Among 12 films that contain calcium, I searched for one with a density of states near the Fermi level within 0.020 states/eV per atom of 0.372 states/eV per atom, calculating the candidates one at a time with r2SCAN in VASP.

I start from the mean nearest-neighbour distances obtained in earlier calculations, which the table below gives for each candidate.

```
candidate      crystal structure    film  mean nearest-neighbour distance (Å)
CaPd2Ge2(100)             I4/mmm   4.3 Å                                 2.55
Ca3Au(010)                  Pnma  14.6 Å                                 3.00
CaAs(10-10)                P-62m  11.3 Å                                 2.80
CaHg(110)              CsCl type  15.8 Å                                 3.22
SrCaN(110)                  P2/m   6.3 Å                                 2.37
CaSiGe(11-20)                R3m   7.8 Å                                 2.58
CaAg(001)                   Cmcm   9.1 Å                                 2.96
CaBi2(001)                  Cmcm   6.8 Å                                 3.24
CaN2(100)                 I4/mmm   7.1 Å                                 1.62
Ca2N(11-20)                 R-3m   3.6 Å                                 2.20
CaIn2(11-20)            P6_3/mmc   9.7 Å                                 3.06
SrCa3(111)            Cu3Au type   6.4 Å                                 3.86
```

Among films that contain calcium, earlier results show that those with a larger mean nearest-neighbour distance mostly have a higher density of states near the Fermi level. I used this to guide the choice.

A first run for CaAg(001) gives 0.553 states/eV per atom. The result lies above the target, so the next candidate was CaSiGe(11-20), with a smaller mean nearest-neighbour distance of 2.58 Å. Its result is 0.367 states/eV per atom. This crystal is the one I was looking for.